Problem: at which strain along [001] under uniaxial stress does the maximum atomic spin moment of FeSn2 (I4/mcm) reach 1.924 μB, within 0.005 μB? We answer this with calculations using PBEsol in CP2K 2026.2. The allowed settings are -2, -1, 0, +1 and +2 %, and no others.

A first calculation at 0 % yields 1.896 μB.

This is too low. One run alone does not tell us which way to go, so we try +2 %. It gives 1.951 μB.

From the last two points, a straight line predicts the target at roughly +1.0 %. We choose +1 %, which is closest. The result is 1.923 μB.

That is close enough to 1.924 μB. No further run is needed.